Among 11 crystals of space group Pm-3n, we seek one whose density is 7.43 g/cm³, to within 0.20 g/cm³. Each candidate is calculated in turn with PBE, using VASP 6.6.1.

The mean atomic mass of each candidate is already known and is listed below.

| candidate | mean atomic mass (u) |
|---|---|
| ScSi3 | 32 |
| Se | 79 |
| GaAs | 72 |
| MoSi3 | 45 |
| GaP | 50 |
| Ge3S | 62 |
| Si | 28 |
| BeH3 | 3 |
| CuW3 | 154 |
| BiH3 | 53 |
| GaN | 42 |

Among crystals of space group Pm-3n, a higher mean atomic mass has mostly gone together with a higher density in earlier results. We use this tendency to choose among the candidates. The first calculation, for BeH3, yields a density of 1.13 g/cm³. Since the value is too low, the next candidate should have a higher mean atomic mass. We choose Ge3S (62 u), which gives 5.31 g/cm³. A linear estimate from the last two results places the target near a mean atomic mass of 92 u. The closest remaining candidate is Se, with 79 u. It yields 6.31 g/cm³. As the result is too low, we proceed to CuW3, whose mean atomic mass of 154 u is higher. The calculation gives 16.75 g/cm³. Consider what the calculations have established. By the guiding rule and the values already obtained, the sought crystal ought to have a mean atomic mass lying between 79 u and 154 u. Among the candidates not yet examined, none does. The search therefore finds no crystal, and the nearest result remains 6.31 g/cm³ for Se.